We want to find, among 13 crystals of space group Pm-3m, a crystal with a transverse speed of sound of 5.6 km/s, allowing 0.2 km/s either way. The transverse speed of sound is calculated one candidate after another with LDA in GPAW.

We start from what earlier calculations have already established, namely the volume per atom of each candidate, given in the table that follows.

| candidate | volume per atom (Å³) |
|---|---|
| CaB6 | 9.8 |
| Ca3BiN | 22.0 |
| SrB6 | 10.1 |
| Ti3InC | 14.4 |
| Hg3PbF8 | 14.1 |
| Ca3ZnO4 | 12.2 |
| Y4PS3 | 20.2 |
| Sc3InC | 17.6 |
| Zr4PN3 | 13.1 |
| Sc4SbAs3 | 20.4 |
| Y4P3S | 21.0 |
| CsLi3Br4 | 29.6 |
| LaB6 | 9.8 |

Earlier results for crystals of space group Pm-3m show that volume per atom and transverse speed of sound mostly move in opposite directions, so that a larger volume per atom tends to go with a smaller value of transverse speed of sound. We use this to guide the choice among the candidates.

First we calculate Y4P3S and obtain a transverse speed of sound of 3.8 km/s.

That falls short, so we pick a candidate with a smaller volume per atom, namely Zr4PN3 (13.1 Å³), which yields 4.5 km/s.

Since the result is too low, we choose CaB6, whose volume per atom of 9.8 Å³ is smaller. The calculation gives 5.9 km/s.

Joining the last two results by a straight line, we expect the target near a volume per atom of 10.5 Å³. The closest remaining candidate is SrB6, at 10.1 Å³, which yields 5.7 km/s.

With this result the search ends, since the crystal matches the target of 5.6 km/s.